For Na4Br3Cl (Pm-3m), the pressure is sought at which the electronic permittivity equals 2.905 to within 0.004. Each run uses PBEsol in Quantum ESPRESSO. Calculations are available only at 0, 0.5, 1, 1.5 and 2 GPa.

At 0 GPa, the first run yields 2.840. With the extreme setting already giving too low a value, only settings in one direction are left to test. Next is 0.5 GPa, with a result of 2.864. A linear estimate from the last two runs places the target near 1.35 GPa. The closest setting that can be run is 1.5 GPa, and it gives 2.905. With this result inside the tolerance, the search is complete after three runs.